Goal: among 13 crystals that contain arsenic, a crystal with a band gap of 0.836 eV (within 0.050 eV). Each candidate was run singly with AM05 in VASP.

The table below records the mean nearest-neighbour distance of the candidates, taken from earlier calculations.

```json
[
  {"candidate": "Li4AsH", "structure": "I4_1/a", "mean nearest-neighbour distance (Å)": 1.9852},
  {"candidate": "Al5SbAsP3", "structure": "Pm", "mean nearest-neighbour distance (Å)": 2.4079},
  {"candidate": "PbAsO3", "structure": "Fm-3m", "mean nearest-neighbour distance (Å)": 2.0810},
  {"candidate": "Mg3As2", "structure": "P-3m1", "mean nearest-neighbour distance (Å)": 2.6678},
  {"candidate": "Al5Sb4As", "structure": "Cm", "mean nearest-neighbour distance (Å)": 2.6074},
  {"candidate": "Al3AsP2", "structure": "P3m1", "mean nearest-neighbour distance (Å)": 2.3843},
  {"candidate": "Al3GaAs2P2", "structure": "R3m", "mean nearest-neighbour distance (Å)": 2.3915},
  {"candidate": "In5Sb4As", "structure": "R3m", "mean nearest-neighbour distance (Å)": 2.7725},
  {"candidate": "SiPbAs2", "structure": "I-42d", "mean nearest-neighbour distance (Å)": 2.5191},
  {"candidate": "B2SbAs", "structure": "P-4m2", "mean nearest-neighbour distance (Å)": 2.1399},
  {"candidate": "In3SbAsP", "structure": "Imm2", "mean nearest-neighbour distance (Å)": 2.6464},
  {"candidate": "CaSiAs2", "structure": "I-42d", "mean nearest-neighbour distance (Å)": 2.4919},
  {"candidate": "AlGa2As3", "structure": "I-4m2", "mean nearest-neighbour distance (Å)": 2.4579}
]
```

For crystals that contain arsenic, earlier results showed mean nearest-neighbour distance and band gap moving in opposite directions: where the mean nearest-neighbour distance was larger, the band gap was mostly smaller. The candidates were chosen accordingly. Run 1 was on CaSiAs2. The band gap came to 0.724 eV. The last result was below the target. Next was AlGa2As3, chosen for its smaller mean nearest-neighbour distance of 2.4579 Å, and it gave 0.859 eV. Its result lay within the tolerance, so this was the crystal looked for. The search ended after two runs.